The task is to find, among 14 films with (10-10) faces, one whose surface energy is 1.5 J/m², within 0.1 J/m². I calculate candidates one by one with PET-OMat-S in UPET.

The mean nearest-neighbour distance of each candidate is known from earlier calculations and appears in the table below.

| candidate | crystal structure | film | mean nearest-neighbour distance (Å) |
|---|---|---|---|
| NiPt(10-10) | R-3m | 4.7 Å | 2.49 |
| Mn3Ga2InNi6(10-10) | P-3m1 | 7.2 Å | 2.43 |
| InNi(10-10) | P6/mmm | 12.0 Å | 2.59 |
| CoNi(10-10) | R-3m | 3.5 Å | 2.39 |
| SiGe5C6(10-10) | P31m | 9.5 Å | 1.74 |
| BN(10-10) | wurtzite | 11.1 Å | 1.51 |
| Cu5W(10-10) | P6_322 | 7.8 Å | 2.49 |
| Zn(10-10) | hcp | 6.8 Å | 2.71 |
| ZnNiSn2(10-10) | P-3m1 | 7.3 Å | 2.55 |
| CoPd(10-10) | R-3m | 6.1 Å | 2.48 |
| MgTe(10-10) | wurtzite | 11.9 Å | 2.76 |
| PtTe(10-10) | NiAs type | 14.6 Å | 2.80 |
| TiSiC2(10-10) | P6_3mc | 11.1 Å | 1.89 |
| LiC6(10-10) | P6/mmm | 11.2 Å | 1.52 |

Earlier results for films with (10-10) faces show that those with a larger mean nearest-neighbour distance mostly have a lower surface energy, and I use that to guide the choice. For ZnNiSn2(10-10), the first candidate, the surface energy comes out at 0.7 J/m². Since the result lies below the target, I pick CoNi(10-10), whose mean nearest-neighbour distance is smaller at 2.39 Å. It gives 2.4 J/m². A linear estimate places the target at a mean nearest-neighbour distance near 2.47 Å. Among the remaining crystals, CoPd(10-10) with 2.48 Å is closest. It gives 1.6 J/m². This lies within the tolerance, so the search ends with this crystal after three runs.